Suppose we need a bulk modulus of 72.97 GPa, within 7.00 GPa, and have 10 crystals of space group P-3m1 to choose from. Using PET-OMAD-S+D3(BJ) in UPET, we calculate the bulk modulus of one candidate after another. Each candidate's mean nearest-neighbour distance is known from earlier calculations and is shown below.

```
candidate   mean nearest-neighbour distance (Å)
BaNa2S2                                   2.833
BaAg2S2                                   2.669
W2TeSe3                                   2.546
Sc2Ga3InN6                                2.153
Sc2Al3InN6                                2.101
YGaIn4N6                                  2.281
YSc2N3                                    2.266
Y3Sc2InN6                                 2.310
K2BaS2                                    3.036
LiGaSe2                                   2.595
```

In earlier results for crystals of space group P-3m1, the bulk modulus mostly falls as the mean nearest-neighbour distance rises, so a larger mean nearest-neighbour distance points to a lower bulk modulus. This guides our choice.

Candidate one is Y3Sc2InN6, and its bulk modulus is 183.82 GPa. Since the value is too high, the next candidate has a larger mean nearest-neighbour distance: BaAg2S2 with 2.669 Å, giving 67.38 GPa. That is close enough to the target of 72.97 GPa, so this crystal is the answer.